For GeSnO4 (Cmmm), which shear strain between [010] and [001] gives a mean nearest-neighbour distance of 1.908 Å, within 0.001 Å? I find out by running rigid-ion Morse calculations in LAMMPS 22 Jul 2025. Runs are available at 0, +0.75, +1.5 and +2.25 % and at no other setting.

The first calculation is at +0.75 %. It gives 1.911 Å. The value is above the target. With a single run I cannot tell the direction, so I try +1.5 % next and get 1.908 Å. That is within the tolerance, which ends the search.